Candidates for a target bulk modulus among crystals of space group P3m1

Target: a bulk modulus of 186.45 GPa, within 5.00 GPa, among 14 crystals of space group P3m1. Each candidate is calculated separately with GFN1-xTB in tblite 0.8.0. The mean nearest-neighbour distance of each candidate, known from earlier calculations, is listed below.

| candidate | mean nearest-neighbour distance (Å) |
|---|---|
| SiGe4Sn | 2.489 |
| Si4SnC3 | 1.963 |
| GaAlAs2 | 2.440 |
| NbSi5C6 | 1.938 |
| Ga3In3AsP5 | 2.483 |
| Si5Ge4Sn3 | 2.490 |
| In2AsP | 2.592 |
| AlGa2As3 | 2.456 |
| Ga2AsP | 2.455 |
| Ga5InAs6 | 2.489 |
| GaInAsP | 2.478 |
| HfV5CN5 | 2.019 |
| Al2AsP | 2.388 |
| Si3Sn | 2.441 |

The selection uses a trend seen in earlier results for crystals of space group P3m1: a larger mean nearest-neighbour distance mostly comes with a lower bulk modulus.

Starting with Ga2AsP gives 63.18 GPa.

The result is too low. Si4SnC3, with a smaller mean nearest-neighbour distance of 1.963 Å, follows and gives 136.71 GPa.

The value is below the target. The next candidate, NbSi5C6, has a smaller mean nearest-neighbour distance (1.938 Å) and gives 181.84 GPa.

This is within the tolerance of the target, so this crystal is the one sought.